The task is to find the biaxial strain in the (010) plane for which the strain normal to the plane of MgSiO3 (C2/c) equals -0.46 %, allowing 0.08 %. Runs are done with PET-OMat-S in UPET. Possible settings for the runs: -1, -0.5, +0.5 and +1 % only.

Run 1, at -1 %, gives 0.75 %. -0.5 % next, because the value is too high and a crystal that is stretched in a plane usually gets thinner across it. Result: 0.38 %. Drawing a straight line through the last two points puts the target near +0.64 %. The closest setting on offer is +0.5 %. Result: -0.45 %. Inside the tolerance, so search finished. Total: three runs.